The question is at which biaxial strain in the (0001) plane the mean nearest-neighbour distance of Pt6RhIr (P-6m2) reaches 2.63 Å, to within 0.01 Å. Calculations with the unnamed code at the r2SCAN level are used to answer it. Calculations are, however, available only at -3.6, -2.4, -1.2 and 0 %, so the answer must be drawn from these settings alone.

At −2.4 %, the calculation yields 2.66 Å. Because stretching a crystal usually moves its atoms apart, a value that is too high indicates which side of the range to explore. The next run, at −3.6 %, yields 2.63 Å. This falls within the tolerance, and the search concludes after two runs.